For InP (zinc blende), a density of 4.841 g/cm³ is targeted, with a tolerance of 0.005 g/cm³. The strain along [111] under uniaxial stress is varied, and each setting is calculated with PBEsol in GPAW 26.7.0. Each calculation must use one of the settings -2, -1, 0, +1 and +2 %. Settings outside this list are not available.

At 0 %, the result is 4.789 g/cm³. It is known that stretching a crystal usually lowers its density. With the current value too low, this fixes the side on which the next setting lies. The run at -1 % gave 4.814 g/cm³. A linear estimate from the last two results points to about -2.1 %. The run at -2 %, the closest available setting, gives 4.839 g/cm³. The result meets the target of 4.841 g/cm³ within the tolerance. No further run is needed, and the search ends after three runs.